This section describes a search among 11 crystals of space group Cm that contain tin for a mean nearest-neighbour distance of 2.552 Å (tolerance 0.030 Å). Candidates were calculated sequentially with MACE-MPA-0 in MACE 0.3.16. The following table gives the known mean atomic mass for every candidate.

| candidate | mean atomic mass (u) |
|---|---|
| Si6Ge2SnC3 | 39 |
| Ge2SnSe3 | 83 |
| Cu2HgSnSeS3 | 78 |
| MgSnO3 | 38 |
| SnSeO | 71 |
| Sn4Se5S3 | 80 |
| GaSn11 | 115 |
| ZrSn2Pb3O9 | 73 |
| NiPd2Sn4 | 107 |
| GeSnPb5C5 | 107 |
| Zn4Ge3SnO12 | 40 |

The choice of the next candidate draws on earlier results for crystals of space group Cm that contain tin, in which a higher mean atomic mass was mostly accompanied by a larger mean nearest-neighbour distance.

We began with MgSnO3, obtaining a mean nearest-neighbour distance of 2.031 Å. The result is under the target, so we moved to Cu2HgSnSeS3, a crystal with a higher mean atomic mass (78 u). Its value is 2.391 Å. As the result falls short of the target, we turned to Ge2SnSe3, whose mean atomic mass is higher (83 u). The calculated value is 2.735 Å. The last two results, connected by a straight line, point to a mean atomic mass of around 80 u. Of those remaining, Sn4Se5S3 lies nearest at 80 u and yields 2.664 Å. After four runs, the search was stopped without a match. On the basis of the results obtained and the rule used to guide the search, the crystal sought should have a mean atomic mass between 78 u and 80 u, but none of the untried candidates falls within this range. The closest value found was that of Sn4Se5S3, at 2.664 Å.